Tuning the maximum zone-centre phonon frequency without LO shift of Zr2N2O (I4/mmm) through the pressure

This section asks which pressure gives Zr2N2O (I4/mmm) a maximum zone-centre phonon frequency without LO shift of 768.78 cm⁻¹, within 2.00 cm⁻¹. Each run is a PBEsol calculation in VASP 6.6.1. The calculations are limited to a fixed set of settings, namely 0, 1.5, 3 and 4.5 GPa.

The first run, at 0 GPa, gives 757.04 cm⁻¹. With the first run already at an end of the range and its value too low, there was just one direction left to go. Moving that way to 1.5 GPa gave 769.90 cm⁻¹. This meets the tolerance, and the search ends here, having taken two runs in total.